Finding the pressure that gives YNbO4 (Cmmm) a target lattice parameter a

We look for the pressure at which YNbO4 (Cmmm) has a lattice parameter a of 6.83 Å, within 0.01 Å, and run PBE calculations in VASP to find it. Runs exist only at the following settings: 0, 3, 6 and 12 GPa.

A first run at 12 GPa returns 6.81 Å. The current value is too low, and pressure usually shortens the lattice parameters. The search therefore continues with 6 GPa, where it finds 6.88 Å. The search ends without a match. The target of 6.83 Å lies between the results for the neighbouring settings 6 GPa and 12 GPa, yet both miss the tolerance. Of the two, 12 GPa comes closest with 6.81 Å. Linear interpolation puts the target at roughly 10.3 GPa.